The aim is to find, among 13 crystals that contain indium, a crystal whose effective electron mass equals 0.11 mₑ to within 0.02 mₑ. Candidates are evaluated successively by PBE calculations with GPAW. All calculations were performed on structures previously relaxed at the PBEsol level. For each candidate, the band gap has been determined in earlier calculations. These values are collected below.

| candidate | band gap (eV) |
|---|---|
| Y2Ga3InN6 (P31m) | 0.999 |
| ScInO3 (R3c) | 2.878 |
| LuGa2InO6 (Cm) | 1.991 |
| AlGa2InO6 (R3) | 2.720 |
| ScAlIn2As4 (P3m1) | 0.588 |
| In4AsP3 (Amm2) | 0.360 |
| SrLiAlIn2P4 (P-42m) | 0.716 |
| ScInO3 (R3) | 3.116 |
| ScGa2InB4N8 (C2) | 2.575 |
| ScIn3O6 (Cm) | 1.794 |
| AlInCu2O4 (P2/m) | 1.036 |
| Ga4In2As3P3 (P1) | 0.694 |
| AlIn3P4 (Amm2) | 1.138 |

The choice of the next candidate is informed by earlier results for crystals that contain indium, in which the effective electron mass tends to be larger where the band gap is larger.

Calculation of the effective electron mass of ScAlIn2As4, the first candidate, gives 0.08 mₑ. With the result too low, Ga4In2As3P3 is selected for its larger band gap (0.694 eV). Its calculated value is 0.05 mₑ. For Ga4In2As3P3, the value departed from the target against expectation, so the band gap alone does not determine the outcome. The search proceeds nonetheless. With the result too low, AlInCu2O4 is selected for its larger band gap (1.036 eV). Its calculated value is 0.55 mₑ. A linear estimate places the target at a band gap of about 0.735 eV. Among the candidates still available, SrLiAlIn2P4 (0.716 eV) lies nearest and returns 0.10 mₑ. This crystal is therefore the one sought, and the search ends after four runs.